For 9 crystals that contain arsenic I look for a volume per atom of 22.64 Å³, allowing 0.20 Å³. The volume per atom is calculated in VASP with PBE, one candidate after another.

Each candidate's mean atomic mass is given below. These values are known before the search starts.

| candidate | structure | mean atomic mass (u) |
|---|---|---|
| AlAs3 | P6_3 | 62.94 |
| SnAs2 | I4/mmm | 89.52 |
| Al4As | I4/mmm | 36.57 |
| AlAs3 | Pm-3n | 62.94 |
| NbAs | I4mm | 83.91 |
| Ge5As | R-3m | 73.01 |
| Ga3As | I4/mmm | 71.02 |
| In3SbAs2 | Pmmm | 102.68 |
| NbAs | zinc blende | 83.91 |

The choice is guided by a trend seen earlier for crystals that contain arsenic. Where the mean atomic mass is higher, the volume per atom is mostly larger as well.

For NbAs (I4mm), the first candidate, the result is 18.35 Å³. Since the result lies below the target, I choose a candidate with a higher mean atomic mass. It is In3SbAs2 (102.68 u), and the result is 26.25 Å³. From the last two results, a straight line points to a mean atomic mass of about 94.10 u. I take SnAs2, whose mean atomic mass of 89.52 u is the closest remaining, and get 22.77 Å³. With this result the crystal matches the target, and I stop.